This section searches 13 boron-doped crystals for a maximum gap near the Fermi level of 1.45 eV, with a tolerance of 0.10 eV. Each candidate is calculated in turn with PBEsol using VASP.

For each candidate, the distance to the site's neighbours is known from earlier calculations and is given below.

```
candidate  crystal structure                                                              defect  mean distance to neighbours (Å)
ZnBe3O4                I-42m  B-doped, +0.5% biaxial strain in the (001) plane, cell of 40 atoms                            1.509
GeO2                  P3_121                                           B-doped, cell of 27 atoms                            1.474
CsCSN                   Pnma                                           B-doped, cell of 32 atoms                            1.316
AlPO4                    I-4                                           B-doped, cell of 30 atoms                            1.466
Ge3N4                  I-43d                                           B-doped, cell of 28 atoms                            1.597
SnSiO4                  Cmmm                                           B-doped, cell of 24 atoms                            1.933
Si9Ge                    I-4                                           B-doped, cell of 30 atoms                            2.053
C                       Ia-3                                           B-doped, cell of 32 atoms                            1.631
TiSiO4                  Cmmm                                           B-doped, cell of 24 atoms                            2.026
Al5InN6                   Cm                                           B-doped, cell of 24 atoms                            1.703
SiO2                P4_2/mnm                                           B-doped, cell of 24 atoms                            1.919
Si3N4                 P6_3/m                                           B-doped, cell of 28 atoms                            1.606
CaSiO3                   P-1                                           B-doped, cell of 30 atoms                            1.473
```

Among boron-doped crystals, a larger distance to the site's neighbours mostly goes with a smaller value of maximum gap near the Fermi level, according to earlier results. The search makes use of this.

The first candidate is B-doped Si9Ge, with a maximum gap near the Fermi level of 0.35 eV.

Because the result is too low, B-doped SnSiO4 is calculated next. Its distance to the site's neighbours of 1.933 Å is smaller, and it yields 1.70 eV.

The result lies above the target. The search therefore moves to B-doped TiSiO4, whose distance to the site's neighbours is larger at 2.026 Å, and obtains 1.51 eV.

With this result the search for a crystal matching 1.45 eV is complete.